Which of 14 iron-doped crystals has a maximum gap near the Fermi level of 0.29 eV, within 0.04 eV? We calculate the maximum gap near the Fermi level one candidate at a time with r2SCAN+rVV10 in the unnamed plane-wave code. For each candidate, the distance to the site's neighbours is known from earlier calculations:

| candidate | crystal structure | defect | mean distance to neighbours (Å) |
|---|---|---|---|
| RhP2 | P2_1/c | Fe-doped, cell of 36 atoms | 2.259 |
| Li2TiF6 | P4_2/mnm | Fe-doped, cell of 36 atoms | 1.834 |
| CuSiO3 | Pmma | Fe-doped, cell of 40 atoms | 1.950 |
| InP | zinc blende | Fe-doped, cell of 32 atoms | 2.358 |
| SiS2 | Ibam | Fe-doped, cell of 48 atoms | 2.199 |
| GeO2 | P4_12_12 | Fe-doped, cell of 24 atoms | 1.770 |
| CuInS2 | I-42d | Fe-doped, cell of 32 atoms | 2.304 |
| SiSn6O8 | F-43m | Fe-doped, cell of 60 atoms | 1.878 |
| GaN | wurtzite | Fe-doped, cell of 48 atoms | 1.963 |
| Cu2SiS3 | Cc | Fe-doped, cell of 36 atoms | 2.257 |
| In2Si2O7 | C2/m | Fe-doped, cell of 44 atoms | 1.795 |
| BaSnO3 | cubic perovskite | Fe-doped, cell of 40 atoms | 1.991 |
| GeSe | Pnma | Fe-doped, cell of 32 atoms | 2.399 |
| MgCrF6 | R-3 | Fe-doped, cell of 32 atoms | 1.848 |

We use a trend from earlier results for iron-doped crystals: where the distance to the site's neighbours is larger, the maximum gap near the Fermi level is mostly smaller.

1. We calculate Fe-doped RhP2 first and get 0.45 eV.
2. The value is above the target. We move to a larger distance to the site's neighbours and try Fe-doped CuInS2 (2.304 Å), which gives 0.27 eV.

This is the crystal we wanted. We stop here.